Which of 8 crystals of two elements has a maximum zone-centre phonon frequency without LO shift of 330.10 cm⁻¹, within 10.00 cm⁻¹? We calculate the maximum zone-centre phonon frequency without LO shift for one candidate at a time with vdW-DF-cx in SIESTA.

The bulk modulus of every candidate is known from earlier calculations. The table lists them.

| candidate | bulk modulus (GPa) |
|---|---|
| SnO2 (fluorite) | 189.5 |
| Sb2Te3 (R-3m) | 46.8 |
| ZrO2 (fluorite) | 255.9 |
| SiC (zinc blende) | 216.9 |
| Mg2Ge (antifluorite) | 52.3 |
| SiGe (zinc blende) | 74.5 |
| NiSi2 (fluorite) | 145.1 |
| ZrS2 (CdI2 type) | 41.1 |

Among crystals of two elements, those with a higher bulk modulus mostly have a higher maximum zone-centre phonon frequency without LO shift, according to earlier results. The search follows this. Starting with SiC, we obtain 803.14 cm⁻¹. The result exceeds the target, so a lower bulk modulus is needed. ZrS2 has 41.1 GPa and gives 326.31 cm⁻¹. This is the crystal we looked for.